## Looking among crystals that contain iron for a given net spin moment per atom

Among 9 crystals that contain iron, I want the one whose net spin moment per atom comes to 0.32 μB within 0.05 μB. The net spin moment per atom is calculated with LDA in VASP, candidate by candidate.

For each candidate the density of states near the Fermi level is already known from earlier calculations, as follows.

| candidate | structure | DOS within 0.2 eV of the Fermi level (states/eV per atom) |
|---|---|---|
| HfTiFe2O6 | R3 | 0.61 |
| Fe2B | I4/mcm | 1.06 |
| SrHfFe2O6 | P4/mmm | 0.56 |
| FeHO2 | Pmn2_1 | 0.50 |
| MnFe | CsCl type | 1.24 |
| TiFeNi4Pt2 | Pmmm | 0.68 |
| Fe4CoNiPt2 | R3m | 1.03 |
| FePtB2 | Amm2 | 0.53 |
| Li2FeNiO4 | I-4m2 | 0.70 |

Earlier results for crystals that contain iron show that those with a higher density of states near the Fermi level mostly have a larger net spin moment per atom. I use this to choose the next candidate.

Run 1 is FePtB2, giving 0.00 μB. The result is too low. Next is TiFeNi4Pt2, with a density of states near the Fermi level of 0.68 states/eV per atom, which is higher. It gives 0.59 μB. Linear estimate: a density of states near the Fermi level of about 0.61 states/eV per atom. Among the remaining crystals HfTiFe2O6 comes closest at 0.61 states/eV per atom. It gives 0.40 μB. Drawing a straight line through the last two points, I expect the target near a density of states near the Fermi level of 0.58 states/eV per atom. I take SrHfFe2O6 (0.56 states/eV per atom) and get 0.31 μB. This is the crystal I was looking for, and the search ends after four runs.